This entry searches for the strain along [110] under uniaxial stress at which BaTiO3 (cubic perovskite) has a volume per atom of 13.073 Å³, within 0.009 Å³. All runs use PBE in CP2K. Runs are available only at -2.4, -1.6, -0.8 and 0 %.

First run: 0 %, giving 13.194 Å³.

The value so far is too high. Since stretching a crystal usually gives it more volume, the next setting is -1.6 %. It gives 13.077 Å³.

This meets the target of 13.073 Å³. No further runs.